# Searching crystals that contain aluminium for a target effective hole mass

We look for a crystal among 13 crystals that contain aluminium with an effective hole mass of 0.486 mₑ. A result within 0.050 mₑ counts. Each candidate is calculated on its own with rSCAN in GPAW. The relaxation of the structures was done beforehand, with PBEsol. For each candidate, the minimum direct gap is already known from earlier calculations. The table shows these values.

| candidate | structure | minimum direct gap (eV) |
|---|---|---|
| AlInO3 | P6_3/mmc | 3.31 |
| AlIn2N3 | P3m1 | 0.71 |
| AlBSbAs | R3m | 1.44 |
| Al2AsP | P3m1 | 2.52 |
| YAlN2 | C2 | 2.71 |
| Al2GaP2N | I-4m2 | 0.80 |
| AlGa2AsP2 | P3m1 | 1.97 |
| AlGaInAs3 | Imm2 | 0.97 |
| Al4TeSeS2 | Pm | 1.94 |
| AlGa2BN4 | P-42m | 3.52 |
| AlGaSbAs | P3m1 | 0.70 |
| GaAlN2 | C2 | 2.73 |
| ScAlGa2N4 | P-42m | 3.49 |

Earlier results for crystals that contain aluminium show a trend. Those with a larger minimum direct gap mostly have a larger effective hole mass. I used this to choose the next candidate.

The first candidate is Al2GaP2N. Its effective hole mass comes out as 0.326 mₑ.

The result is below the target. The next candidate should have a larger minimum direct gap. We choose AlBSbAs, at 1.44 eV. It gives 0.219 mₑ.

The result for AlBSbAs moved away from the target. This goes against the rule of thumb. So minimum direct gap is not all that counts. We continue the search. Since the result is too low, we look for a larger minimum direct gap. AlGa2AsP2 has 1.97 eV. Its result is 0.255 mₑ.

The value is too low, so the next crystal needs a larger minimum direct gap. We try Al2AsP (2.52 eV) and get 0.381 mₑ.

From the last two results, a straight line suggests a minimum direct gap near 2.98 eV. We take GaAlN2, whose minimum direct gap is 2.73 eV. The result is 0.495 mₑ.

This is within the tolerance. So this crystal is the one, found after five runs.